Calculations at the revPBE level in the unnamed code were used to locate the biaxial strain in the (001) plane at which TiO2 (P4_2/mnm) attains a volume per atom of 10.962 Å³, to within 0.020 Å³. Runs can be carried out only at -1, -0.5, 0, +0.5 and +1 %, with no intermediate settings.

A first calculation at 0 % gives a value of 10.840 Å³. It is known that stretching a crystal usually gives it more volume. As the value reached so far is too low, the search moves to the side this points to, where +1 % gives 10.995 Å³. Because the target lies between the values found at 0 % and +1 %, a run at +0.5 %, between these settings, followed and gave 10.917 Å³. Although the target of 10.962 Å³ falls between the results for +0.5 % and +1 %, which are neighbours among the available settings, neither lies within the tolerance. We therefore report +1 % as the closest setting, with 10.995 Å³. A straight line through the two results crosses the target at about +0.79 %.